At which strain along [11-20] under uniaxial stress does the transverse strain of Mg2AsI (R3m) come to 1.02 %, within 0.10 %? We answer this with MACE-MPA-0 calculations in MACE 0.3.16. We can run the calculation at -3, -1.5, +1.5 and +3 %, and at no other setting.

We start at +1.5 %. The result is -0.53 %. The value so far is too low. We know that a crystal that is stretched in one direction usually shrinks across it. The next setting is therefore -3 %. It gives 1.03 %. This matches the target of 1.02 % within the tolerance. The search ends after two runs. Between the runs, the value would be exactly 1.02 % near -2.97 %.